Here is a search problem. For Al2Ga3Bi2Sb3 (R3m), at which biaxial strain in the (0001) plane does the strain normal to the plane come to 1.03 % within 0.10 %? The runs use PBEsol in VASP 6.6.1. Keep in mind that results can be obtained for -2, -1, +1 and +2 % only, so those are the settings we can check.

As a starting point we take +2 %, which gives -1.05 %. The value so far is too low. Since a crystal that is stretched in a plane usually gets thinner across it, the next setting should be +1 %. It gives -0.54 %.

A straight line through the last two runs reaches the target at about -2.1 %. The nearest available setting is -2 %, and it gives 1.07 %. The result falls within the tolerance, so the search is finished after three runs.

The runs described above are summarised below, from first to last.

```
strain (%)  normal strain (%)
2                       -1.05
1                       -0.54
-2                       1.07
```